We search 12 crystals that contain ruthenium for a density of states near the Fermi level of 0.694 states/eV per atom, allowing 0.030 states/eV per atom either way. One candidate at a time, the density of states near the Fermi level is calculated with r2SCAN in the unnamed code. All calculations start from crystal structures relaxed with PBEsol.

The table below lists the mean atomic mass of each candidate, which is already known.

\begin{tabular}{lr}
\hline
candidate & mean atomic mass (u) \\
\hline
BaCaRu2O6 (Pm) & 47.6 \\
TiNbRu2 (P4/mmm) & 85.7 \\
TiTa2Ru3 (P-3m1) & 118.8 \\
GaRu6Sn (P-6m2) & 99.4 \\
Al4NiIr2Ru (R-3m) & 81.5 \\
CuRu3 (Cu3Au type) & 91.7 \\
SrCaRuO4 (I4mm) & 41.8 \\
NbAlRu2 (P4/mmm) & 80.5 \\
SrRuO3 (Imma) & 47.3 \\
Sr2TiRuO6 (I4/m) & 42.0 \\
Ni2PtRuGe4 (Pm) & 88.0 \\
CoRuB2 (I-4m2) & 45.4 \\
\hline
\end{tabular}

We can use what earlier results tell us about crystals that contain ruthenium. In these, the ones with a higher mean atomic mass mostly also have a higher density of states near the Fermi level, and this steers the search.

We begin with BaCaRu2O6, which gives 0.241 states/eV per atom.

The result is below the target. We therefore move to a higher mean atomic mass and try TiNbRu2 (85.7 u), which gives 0.681 states/eV per atom.

This is the crystal that meets the target, found after two runs.